# A search among crystals that contain gallium for a given band gap

To identify which of 10 crystals that contain gallium has a band gap of 3.84 eV, within 0.10 eV, candidates are calculated singly with LDA in FLEUR MaX-R8.1. The geometries used here had been relaxed with PBEsol.

The mean atomic mass of each candidate is already known and is listed below.

| candidate | mean atomic mass (u) |
|---|---|
| Ga2O3 (R-3c) | 37 |
| AlGa3O6 (R3) | 33 |
| ScGaIn2N4 (R-3m) | 50 |
| GaTlTe2 (R-3m) | 132 |
| GaIn2S3 (P-3m1) | 66 |
| AlGaO3 (R3c) | 29 |
| Ga3AlN4 (R-3m) | 37 |
| GaInTe2 (R-3m) | 110 |
| GaPt2W (Heusler) | 161 |
| GaAlN2 (R-3m) | 31 |

In earlier results for crystals that contain gallium, the band gap is mostly smaller when the mean atomic mass is higher. This relation is used to select the next candidate.

First, GaInTe2 is calculated. Its band gap is 0.00 eV. Too low. Moving to a lower mean atomic mass, the next candidate is GaAlN2 (31 u), with a result of 1.87 eV. With the result too low, the search turns to a lower mean atomic mass. AlGaO3, with 29 u, gives 3.87 eV. The search ends here, since this crystal meets the target within the tolerance.